Finding a crystal with a target defect formation energy among aluminium vacancies

The task: among 9 aluminium vacancies, find one with a defect formation energy of 3.6 eV, within 0.4 eV. Each candidate takes an r2SCAN calculation in the unnamed code, run one after another.

We start from the outward shift of the neighbours values of the candidates, which come from earlier calculations:

```
candidate   crystal structure                                      defect  mean outward shift of neighbours (Å)
GaAlN2                   P3m1  Al vacancy (site 1 of 3), cell of 47 atoms                                 0.233
Al4Ga3AsP6                R3m  Al vacancy (site 4 of 4), cell of 41 atoms                                 0.003
LiAlO2                   R-3m                Al vacancy, cell of 63 atoms                                 0.100
AlGa3O6                    R3                Al vacancy, cell of 39 atoms                                 0.190
Al2Cu            antifluorite                Al vacancy, cell of 47 atoms                                 0.001
Al3AsP2                  P3m1  Al vacancy (next to 4 P), cell of 23 atoms                                 0.068
La3AlO                  Pm-3m                Al vacancy, cell of 39 atoms                                 0.056
Ti2AlN3                  C2/m                Al vacancy, cell of 35 atoms                                 0.149
ScAlO3                    R3c                Al vacancy, cell of 39 atoms                                 0.188
```

We can use a trend from earlier results: in aluminium vacancies, a larger outward shift of the neighbours usually comes with a higher defect formation energy.

The first candidate is the Al vacancy in Ti2AlN3, with a defect formation energy of 0.6 eV.

Too low. We pick a crystal with a larger outward shift of the neighbours, the Al vacancy in AlGa3O6 (0.190 Å), and get 13.0 eV.

A linear estimate from the last two results points to an outward shift of the neighbours near 0.159 Å. The closest remaining candidate is the Al vacancy in ScAlO3, at 0.188 Å, which gives 12.9 eV.

The search ends here without a match. From the results so far and the search rule, the crystal we want should have an outward shift of the neighbours between 0.149 Å and 0.188 Å, but none of the untried candidates falls in that range. The closest result was that of the Al vacancy in Ti2AlN3, at 0.6 eV.